### Shear strain between [100] and [001] as a control on the band gap of Ba3Zr2HfO9 (Cmmm)

Goal: a band gap of 3.151 eV for Ba3Zr2HfO9 (Cmmm), within 0.010 eV, by choice of shear strain between [100] and [001]. The runs are done with PBEsol in Quantum ESPRESSO 7.5. The choice of settings is limited to 0, +1.2, +2.4 and +3.6 %.

The first run, at 0 %, gives 3.286 eV. The first result, taken at an end of the range, was too high. This leaves only one direction open. Running with +2.4 % gives 3.178 eV. The last step went the right way but not far enough. The next run, at +3.6 %, gives 3.116 eV. Both neighbouring settings, +2.4 % and +3.6 %, miss the tolerance, although the target of 3.151 eV lies between their results. The search therefore reports +2.4 % as the closest, with 3.178 eV. Interpolating linearly between the two results gives an estimate of about +2.9 %.